Which pressure gives Re (hcp) the wanted change in volume per atom

I looked for the pressure that gives Re (hcp) a change in volume per atom of −1.1 %, allowing 0.1 % either way. The calculations use LAK in VASP 6.6.1. The available runs cover 2, 4, 6 and 8 GPa and nothing in between.

My first calculation is at 6 GPa. It gives −1.5 %. The value is too low. With a single run I cannot tell the direction, so I make a second run at 4 GPa, which gives −1.0 %. At 4 GPa I get −1.0 %, which meets the target of −1.1 %. In total I made two runs.